To find the strain along [010] under uniaxial stress at which FeCo9 (Amm2) had a volume per atom of 10.64 Å³, within 0.01 Å³, a series of PET-OMat-S calculations was run in UPET. Runs were possible at -3, -2, -1 and 0 % and at no intermediate or further settings.

The first value obtained, at −3 %, was 10.56 Å³. Because stretching a crystal usually gives it more volume, and the value obtained so far was too low, the appropriate next setting was −1 %. It gave 10.70 Å³. Drawing a straight line through the last two results placed the target near −1.9 %. The closest setting available was −2 %, and it gave 10.64 Å³. Since this fell within the tolerance, the search stopped after three runs.

For reference, the runs were gathered in the following table in chronological order.

```
strain (%)  volume per atom (Å³)
−3                         10.56
−1                         10.70
−2                         10.64
```